I looked for the pressure that brings the isotopically pure lattice thermal conductivity at 300 K of B6P (R-3m) to 245.6 W/(m K), within 3.0 W/(m K), using PBEsol in GPAW. The calculations can only be done at 0, 5, 10 and 15 GPa. Any answer has to come from that set.

First run: 0 GPa, giving 222.8 W/(m K). That first value was too low, and because it came from the setting at the edge of the range, there's just one direction left to try. 10 GPa came next and gave 267.5 W/(m K). A straight line through the last two runs hits the target at about 5.1 GPa. The nearest setting available is 5 GPa, which gives 246.0 W/(m K). This one is inside the tolerance, which ends the search.